**Looking for the right static permittivity among crystals that contain magnesium**

We are looking for a crystal with a static permittivity of 7.6, within 0.3, among 11 crystals that contain magnesium. The static permittivity of each candidate is calculated with PBE+D3(BJ) in Quantum ESPRESSO, one by one.

The table below collects the band gap of each candidate, taken from earlier calculations.

```
candidate          band gap (eV)
MgZnI4 (P2/m)              1.967
MgCl2 (R-3m)               5.564
MgF2 (CdI2 type)           6.778
MgTe (wurtzite)            2.578
MgBr2 (CdI2 type)          4.370
MgCl2 (P-4m2)              5.001
MgO (P6_3/mmc)             3.426
MgI2 (CdI2 type)           3.487
Mg2ZnCl6 (C2/m)            4.596
MgCl2 (Pmma)               4.361
MgCl2 (CdI2 type)          5.548
```

Previous results give us a rule of thumb for crystals that contain magnesium. When their band gap is larger, their static permittivity is mostly lower, and this guides the choice.

We start with MgCl2 (CdI2 type), which comes out at 5.4. That falls short of the target, which points to a smaller band gap. The choice is MgBr2, with a band gap of 4.370 eV, and it comes out at 6.2. A straight line through the last two results puts the target at a band gap of about 2.309 eV. Of the crystals left, MgTe comes closest, at 2.578 eV, and it gives 7.8. That matches the target of 7.6, so this crystal is the one the search was after.